This search determines the pressure that gives W2MoS6O3 (Cmmm) a density of 4.35 g/cm³ within 0.01 g/cm³. Each run is a PBEsol calculation in VASP. Results can be obtained for 0, 1, 2 and 3 GPa, and for no setting in between or beyond.

A first run at 2 GPa yields 4.40 g/cm³.
So far the result is too high. It is known that pressure raises the density. This points to 1 GPa as the next setting, and it gives 4.35 g/cm³.
With this result the target of 4.35 g/cm³ is met within the tolerance, after two runs in total.